This part of the report searches 9 crystals of 5 elements for one with a minimum direct gap of 1.61 eV, within 0.10 eV, and the minimum direct gap of each candidate is calculated in turn with r2SCAN in VASP. For each of the candidates, the mean nearest-neighbour distance had already been calculated previously, and the values are listed below.

```
candidate       structure  mean nearest-neighbour distance (Å)
ZrHfSiGeO8            P-1                                1.868
AlGaIn2AsP3          Amm2                                2.438
NaLaHfSnO6            I-4                                2.147
LuTaSiGeO8          I-4m2                                1.765
BaSrTiPbO6           Pmm2                                2.118
KHfTiBiO6           F-43m                                2.132
ScAlCdTe2S2            C2                                2.436
Na2SnBiAsS6            P3                                2.520
Cs3RbLi2In2I12        R3m                                3.164
```

For crystals of 5 elements, earlier results indicate that a larger mean nearest-neighbour distance usually goes together with a smaller minimum direct gap. This helped in deciding which candidate to try.

The search begins with LuTaSiGeO8, for which the calculation gives 4.01 eV. Because the last result is too high, Na2SnBiAsS6 was taken next, as its mean nearest-neighbour distance of 2.520 Å is larger, and the calculation gives 1.68 eV. As this falls within the allowed deviation from 1.61 eV, this crystal is the one that was sought, and the search stopped here.